For Pd3As (I-4), we look for the biaxial strain in the (001) plane at which the volume per atom equals 15.14 Å³ within a tolerance of 0.02 Å³. The answer is found by running PBEsol calculations in VASP at several settings. Because runs are possible only at -2, -1, 0, +1 and +2 %, any setting outside this list lies beyond what the data set can address.

The initial run is made at 0 % and gives 14.95 Å³. The value so far was too low, and since stretching a crystal usually gives it more volume, the search moved to +2 %, which gave 15.14 Å³. This meets the target of 15.14 Å³ within the tolerance, and the search stopped after two runs in total.